The task was to find, among 14 crystals that contain lanthanum, one whose band gap was 3.939 eV within 0.200 eV. Candidates were calculated one at a time with LDA in VASP 6.6.1. Values of volume per atom for all candidates were already available from earlier calculations:

| candidate | structure | volume per atom (Å³) |
|---|---|---|
| BaLa2HfO6 | P2_1/c | 15.6 |
| LaS | rock salt | 24.0 |
| BaLaTi2O6 | Fm-3m | 12.0 |
| NaLaZr2O6 | Amm2 | 13.6 |
| La3ScO6 | P3m1 | 14.4 |
| LiLaBi2O7 | I-4m2 | 14.5 |
| La2ScNb | Pmm2 | 24.5 |
| LaScNb2O8 | C2 | 11.9 |
| LaYO3 | P-6m2 | 19.8 |
| Sr2LaHfO6 | Fm-3m | 15.6 |
| La2AlGaO6 | C2/m | 11.0 |
| LaGe2 | P6/mmm | 22.7 |
| La2LuYO6 | Pm | 13.9 |
| LaLu2YO6 | Pm | 13.1 |

In earlier results for crystals that contain lanthanum, the band gap was mostly smaller when the volume per atom was larger. The candidates were chosen with this in mind. For the first candidate, La2ScNb, the band gap came out as 0.000 eV. To bring the value up, we picked La3ScO6, with a smaller volume per atom of 14.4 Å³, and obtained 3.340 eV. A linear estimate from the last two results gave a volume per atom of about 12.6 Å³. The closest remaining candidate was LaLu2YO6 (13.1 Å³), which gave 3.646 eV. Following a straight line through the last two points to a volume per atom of about 11.9 Å³, we chose LaScNb2O8 (11.9 Å³). The result was 3.216 eV. The result for LaScNb2O8 moved away from the target, against the rule of thumb, so the volume per atom was not all that counted. The search went on. Since the result was too low, we chose La2AlGaO6, with a smaller volume per atom of 11.0 Å³. It gave 3.871 eV. That matched the target of 3.939 eV, so the search stopped after five runs.